The question here is which of 16 crystals that contain barium has a mean nearest-neighbour distance of 4.143 Å, within 0.040 Å. The mean nearest-neighbour distance is calculated with PBEsol in GPAW, one candidate at a time. Here are the candidates with their mean atomic masses, which are known in advance:

\begin{tabular}{lrr}
\hline
candidate & structure & mean atomic mass (u) \\
\hline
Ba2TiPbO6 & Fm-3m & 62.6 \\
BaGa2As2 & P2\_1/c & 85.3 \\
BaPd2As2 & P4/mmm & 100.0 \\
BaSr & CsCl type & 112.5 \\
BaSrF4 & R-3m & 50.2 \\
Ba2TaSbO6 & P4/mmm & 67.3 \\
BaSi2 & P6/mmm & 64.5 \\
BaSrMn2O6 & P6\_3/mmc & 43.1 \\
Ba2SnS3 & P-3m1 & 81.6 \\
KBa2Nb3O9 & P-3m1 & 49.1 \\
Ba2SrSi6 & P-3m1 & 59.0 \\
BaHg2P2 & I4/mmm & 120.1 \\
BaPd2P2 & I4/mmm & 82.4 \\
Ba2Cl3F & Pmc2\_1 & 66.7 \\
BaTiO3 & P4mm & 46.6 \\
BaNaCeAsO6 & F-43m & 47.1 \\
\hline
\end{tabular}

The choice was guided by earlier results for crystals that contain barium, where those with a higher mean atomic mass mostly had a larger mean nearest-neighbour distance.

I started with BaGa2As2, which gave 2.663 Å. The value is too low, so the next choice was BaSr, whose mean atomic mass is higher at 112.5 u. It came out at 4.149 Å. That matches the target of 4.143 Å within the tolerance, so this is the crystal I was looking for. It took two runs to find it.